**Which pressure gives KLiSe (P4/nmm) the minimum direct gap I want**

This page records a search for the pressure that brings the minimum direct gap of KLiSe (P4/nmm) to 3.56 eV (tolerance 0.04 eV), using SCAN in VASP. Runs are possible at 0, 1.5, 3 and 4.5 GPa and at no other settings.

I began with 0 GPa and got 3.23 eV. The next run uses 1.5 GPa and gives 3.45 eV. I chose it because the first run, made at the extreme setting, gave a result that was too low, so only settings on one side were left. Right direction, not far enough yet. Next is 4.5 GPa, giving 3.83 eV. The linear estimate from the last two points is about 2.4 GPa. I ran the closest available setting, 3 GPa, and got 3.65 eV. Result of the search: no setting fits. 3.56 eV falls between the results for the neighbouring settings 1.5 GPa and 3 GPa, outside the tolerance of both. Closest is 3 GPa (3.65 eV). A straight line through the two results crosses the target at about 2.3 GPa.